In this exercise we ask at which strain along [0001] under uniaxial stress the density of GaIn5N6 (P3m1) reaches 6.868 g/cm³, within 0.007 g/cm³. We answer the question with PBEsol calculations in VASP 6.6.1. For this task, the runs have been set up at -2.4, -1.2, 0, +1.2 and +2.4 % and at no other settings.

As a starting point we take 0 %, and the result is 6.798 g/cm³. Our current result is too low, and we know that stretching a crystal usually lowers its density. This tells us which side of the range to search, and the next run, with -2.4 %, gives 6.868 g/cm³. This lies within the tolerance of the target, so the search ends here.